# Setting the volume per atom of LiOsO3 (R-3c) through adjustment of the biaxial strain in the (0001) plane

For LiOsO3 (R-3c), the biaxial strain in the (0001) plane is sought at which the volume per atom equals 9.666 Å³ within 0.010 Å³. The search uses PET-OMAD-S as implemented in UPET 0.3.1. The set of permitted settings is limited to -1.5, -0.75, 0, +0.75 and +1.5 %, and any run must use one of these.

A first calculation at +1.5 % returns 9.854 Å³. The value so far is too high. Since stretching a crystal usually gives it more volume, the next setting lies on the side this indicates, and 0 % gives 9.729 Å³.

The last two points, joined by a straight line, meet the target at around -0.76 %. Taking the nearest available setting, -0.75 %, the result is 9.672 Å³. This falls within tolerance, so the search is complete after three runs.